# Finding the share of Ge replaced by Ag that gives Ge3N4 (P6_3/m) a chosen maximum gap near the Fermi level

Using VASP 6.6.1 with r2SCAN, we search for the share of Ge replaced by Ag at which Ge3N4 (P6_3/m) reaches a maximum gap near the Fermi level of 2.663 eV, within 0.100 eV. Calculations are available only at the following settings: 0, 5.56, 8.33 and 16.67 %.

At 16.67 %, the first calculation gives 0.728 eV. Since the first run already sat at one end of the range of settings and its value was too low, the remaining candidates all lie on one side of it. Of these, 5.56 % comes next, and it gives 1.310 eV. The change was in the right direction but not large enough. So we move further, to 0 %, which gives 2.640 eV. This is within the tolerance of the target, so the search ends here.